### Locating a crystal of required volume per atom among crystals with the rock-salt structure

Among 14 crystals with the rock-salt structure we look for a crystal whose volume per atom is 18.2 Å³ to within 0.8 Å³. Each candidate is calculated separately with RPBE, using SIESTA.

Known mean atomic masses of the candidates:

```
candidate,mean atomic mass (u)
TiN,30.9
LaAs,106.9
HfN,96.2
NiSi,43.4
SnO,67.4
HfC,95.3
TiC,29.9
VC,31.5
InS,73.4
SnSe,98.8
TiGe,60.2
MgO,20.2
ScN,29.5
ZrC,51.6
```

Among crystals with the rock-salt structure, earlier results show a common trend: the higher the mean atomic mass, the larger the volume per atom, in most cases. This trend directs the search. The search begins with VC, and the result is 9.2 Å³. The last value is too low. Choosing a higher mean atomic mass leads to InS, with a mean atomic mass of 73.4 u, which gives 24.3 Å³. The last two points, taken on a straight line, give about 56.5 u as the mean atomic mass for the target. The nearest remaining crystal is TiGe, at 60.2 u, and it yields 18.3 Å³. This matches the target of 18.2 Å³ within the tolerance. The crystal sought has been found.